## Pressure as a control on the change in volume per atom of Al3Ga2P5 (I-4m2)

This search targets a change in volume per atom of -5.876 %, within 0.200 %, for Al3Ga2P5 (I-4m2). The variable is the pressure, and SCAN calculations in VASP 6.6.1 supply each value. We restrict the runs to 1.5, 3, 4.5 and 6 GPa, and no intermediate settings are computed.

Starting at 4.5 GPa, we find -4.489 %. The first value is too high, but the way down is not yet clear. A run at 3 GPa gives -3.097 %. Drawing a straight line through the two latest results puts the target near 6.0 GPa. At 6 GPa, the closest setting on offer, the result is -5.771 %. The value now falls within the tolerance, which ends the search after three runs.